The question now is at which share of In replaced by Sc the band gap of InN (zinc blende) reaches 2.35 eV, to within 0.05 eV. I answer it with PBEsol calculations in VASP 6.6.1. The runs I have available cover 0, 25, 50, 75 and 100 % and nothing in between.

The first run, at 25 %, gives 1.11 eV. Too low, then. I do not yet know which way to move, so I try 50 %, which gives 1.24 eV. I have not gone far enough yet, although the direction is right. At 100 % I get 2.35 eV. That is within the tolerance, so I stop here.